Setting the biaxial strain in the (010) plane to reach a target strain normal to the plane in GaInSbAs (Pmm2)

At which biaxial strain in the (010) plane does the strain normal to the plane of GaInSbAs (Pmm2) come to 1.069 %, within 0.100 %? We answered this with PBEsol calculations in VASP. Only -1.5, -0.75, +0.75 and +1.5 % are available as settings for the runs.

We started at +0.75 %. This gives −0.461 %. It is known that a crystal that is stretched in a plane usually gets thinner across it. The result so far was too low, so the next setting was −1.5 %. This gave 1.031 %. This is within the tolerance, and the search ends.